**Search over the biaxial strain in the (001) plane for a target density of Zn6WO8 (Fm-3m)**

At which biaxial strain in the (001) plane does the density of Zn6WO8 (Fm-3m) come to 7.531 g/cm³, within 0.008 g/cm³? This is determined with LDA in the unnamed code. Calculations are available for -3, -2, -1 and 0 % only.

A first run at −3 % gives 7.639 g/cm³. The result is too high, and stretching a crystal usually lowers its density. The next setting is therefore −1 %, for which 7.530 g/cm³ is obtained. This result lies within the tolerance, so no further runs are made.